Finding the biaxial strain in the (0001) plane that gives Li3Al2 (R-3m) the desired density

This section follows a search for the biaxial strain in the (0001) plane that brings the density of Li3Al2 (R-3m) to 1.468 g/cm³, with a tolerance of 0.004 g/cm³, based on RPBE runs in VASP. Runs are available at 0, +1, +2 and +3 % and at no other settings, which means the setting in question can only be one of these.

The first run, at 0 %, gives 1.496 g/cm³. It is known that stretching a crystal usually lowers its density. With the current value too high, this pointed the search toward +2 %, and the run there gave 1.440 g/cm³.

A linear estimate from the last two results places the target near +1.0 %. The closest setting available is +1 %, where the value is 1.467 g/cm³. That is close enough to 1.468 g/cm³ to fall within the tolerance, and no further runs were needed.